The aim is to find, among 12 crystals that contain oxygen, a crystal whose band gap is 3.4 eV, to within 0.1 eV. Candidates are calculated one after the other using PBE+U in GPAW. The crystal structures were relaxed with PBE before these calculations. Each candidate's mean atomic mass is already available, as listed here.

```
candidate            mean atomic mass (u)
MgO (wurtzite)                      20.15
CdCuW2O8 (P2)                       55.97
MgFe4NiO8 (R3m)                     31.03
Li3VO4 (Pmn2_1)                     16.97
TiMnZn2O6 (P4/mmm)                  32.96
TaNbCu2O6 (R3)                      49.69
ZnCuPb2O6 (R3)                      63.93
CdFe2Sb2P6O24 (R-3)                 29.64
CaCdFe4O8 (R3m)                     35.99
Zr2CuSbO6 (P4/mmm)                  46.37
Li2FeCo3O8 (R3m)                    26.75
ZnCuGe2O6 (R3)                      37.02
```

Earlier results for crystals that contain oxygen show that those with a higher mean atomic mass mostly have a smaller band gap, which helps guide the choice.

First up is ZnCuGe2O6, with a result of 0.0 eV.

The value falls short, so the search turns to MgO, whose mean atomic mass is lower at 20.15 u. Its result is 3.4 eV.

That matches 3.4 eV within the tolerance, so this crystal is the one sought, found after two runs.